Here we search 15 crystals of space group Pmmm for a maximum zone-centre phonon frequency without LO shift of 183 cm⁻¹, to within 10 cm⁻¹. Each candidate is calculated in turn with PBE, using CP2K 2026.2. Here is the bulk modulus for each candidate, taken from earlier calculations.

```
candidate,bulk modulus (GPa)
Ti3NbSi2Ge2,129.3
AlCuIr,144.7
Cs2Pb2I3Br3,16.3
Cs2Ge2I3Br3,19.9
TaVSi2,176.0
Ti2NbVSi4,148.1
SnPb3Se2S2,50.2
VMoSi2,187.3
TaNbMo2,219.7
TiAlCoPt,185.7
CsPbI2Cl,15.2
ZrTaGe2,130.1
CsKPdBr4,9.2
HfVSi2,140.4
TiVSi2,150.2
```

Earlier results for crystals of space group Pmmm show that those with a higher bulk modulus mostly have a higher maximum zone-centre phonon frequency without LO shift, which helps guide the choice.

We start with CsPbI2Cl. Its maximum zone-centre phonon frequency without LO shift comes out at 91 cm⁻¹. The result is below the target. Moving to a higher bulk modulus, we try Cs2Ge2I3Br3 (19.9 GPa), which gives 121 cm⁻¹. Since the value falls short, we turn to SnPb3Se2S2, with a higher bulk modulus of 50.2 GPa. The result is 189 cm⁻¹. That is a match, which ends the search after three runs.